# The mean nearest-neighbour distance of AlGaPN (R3m) as a function of pressure

We seek the pressure for which the calculated mean nearest-neighbour distance of AlGaPN (R3m) equals 2.0282 Å within 0.0020 Å. All runs use PBE in VASP. The admissible settings are 0, 2, 4, 6 and 8 GPa, and no values between them are computed.

At 0 GPa, the starting point, the result is 2.0497 Å. The current value is too high, and pressure usually brings the atoms closer together. Accordingly, 4 GPa is chosen next. It gives 2.0293 Å. This is within the tolerance, so the search ends.